On the share of O replaced by Br required for a given lattice parameter c of BaO (NiAs type)

Calculations with r2SCAN+D3(BJ)-ATM, performed in the unnamed plane-wave code, are used to determine the share of O replaced by Br at which BaO (NiAs type) attains a lattice parameter c of 6.72 Å, to within 0.01 Å. The set of settings at which calculations were possible is limited to 0, 2.78, 4.17 and 6.25 %.

The first calculation, at 0 %, gives 6.60 Å. A value that is too low at an extreme setting leaves only one direction open. Accordingly, 4.17 % was examined next, and it gave 6.68 Å. Drawing a straight line through the two most recent results suggests about 6.3 %. The run is therefore made at 6.25 %, the nearest available setting, and yields 6.72 Å. With this result inside the tolerance, the search is complete after three runs.